This exercise finds the biaxial strain in the (0001) plane giving AlP (wurtzite) a minimum direct gap of 3.309 eV, within 0.030 eV. All runs are G0W0@PBE calculations in ABINIT 10.8.3. The crystal structures were relaxed with PBEsol before these calculations. The choice of settings is limited to -1, 0, +1 and +2 %.

At +2 %, the first calculation yields 2.821 eV.

The first result, taken at an end of the range, was too low. This leaves only one direction open. Running with +1 % gives 3.109 eV.

A straight line through the last two points hits the target at about +0.3 %. At 0 %, the closest available, we obtain 3.312 eV.

The value is close enough to the target, so the search ends after three runs.